This search asks which of 13 crystals that contain copper has a density of 9.70 g/cm³ to within 0.30 g/cm³. Candidates are calculated one by one with AM05, using Quantum ESPRESSO 7.5. The mean atomic mass is already known for every candidate and is listed below.

| candidate | structure | mean atomic mass (u) |
|---|---|---|
| BaCu2S2 | I4/mmm | 65.7 |
| AlCu3 | Pm-3n | 54.4 |
| Al2CuAu | P-3m1 | 78.6 |
| Al2CuPt | P-3m1 | 78.1 |
| NiCuAgSn | F-43m | 87.2 |
| NiCuTeSe | R3m | 82.2 |
| Al2CuPd | P-3m1 | 56.0 |
| ZrZnCu2Se4 | I-42m | 74.9 |
| NiCuAuSn | F-43m | 109.5 |
| InCuO2 | P6_3/mmc | 52.6 |
| Al2CuAg | P-3m1 | 56.3 |
| CuRh2Sn | Heusler | 97.0 |
| Hf3CuN4 | Pm-3m | 81.9 |

Among crystals that contain copper, a higher mean atomic mass has in earlier results mostly gone with a higher density, and we use this to pick the next candidate.

The search begins with Al2CuAg. Its calculated density is 5.67 g/cm³. That falls short. A crystal with a higher mean atomic mass is next, namely NiCuTeSe at 82.2 u, giving 8.00 g/cm³. A straight line through the last two results puts the target at a mean atomic mass of about 101.1 u. Of the crystals left, CuRh2Sn comes nearest, at 97.0 u, and gives 11.24 g/cm³. A linear estimate from the last two results places the target near a mean atomic mass of 90.0 u. The closest remaining candidate is NiCuAgSn, with 87.2 u. It gives 9.79 g/cm³. This crystal is the one we were looking for.